At which biaxial strain in the (001) plane does the effective electron mass of Sr2HfTiO6 (Pmm2) reach 1.82 mₑ, within 0.04 mₑ? This is determined here through SCAN calculations in VASP 6.6.1. The structures used here are those obtained from an earlier relaxation with r2SCAN. Calculations are available only at the following settings: -1.5, 0, +1.5 and +3 %.

A first calculation is made at 0 %, with the result 1.33 mₑ.

The first value lies below the target. To determine which way to proceed, a second calculation is made at +3 %, giving 1.07 mₑ.

Reversing direction after the last step, the next calculation is made at -1.5 %, giving 1.79 mₑ.

At -1.5 %, the result of 1.79 mₑ lies within the tolerance, and the search ends after three runs.

Table of all runs, listed in the order of execution:

```
strain (%),electron mass (mₑ)
0,1.33
3,1.07
-1.5,1.79
```